Si5Sn3 (R3m): setting the volume per atom by biaxial strain in the (0001) plane

For Si5Sn3 (R3m), we search for the biaxial strain in the (0001) plane that gives a volume per atom of 25.435 Å³, with a tolerance of 0.060 Å³. The calculations use LDA in VASP 6.6.1. Runs can only be done at the following settings: 0, +0.8, +1.6 and +2.4 %.

The first setting is +1.6 %, which gives 25.252 Å³. We know that stretching a crystal usually gives it more volume. With the current value too low, that points towards +2.4 %, and the run there gives 25.561 Å³. The target of 25.435 Å³ lies between the results for the neighbouring settings +1.6 % and +2.4 %, but neither result is within the tolerance. The closer of the two is +2.4 %, with 25.561 Å³. A straight line between the two results reaches 25.435 Å³ at about +2.07 %.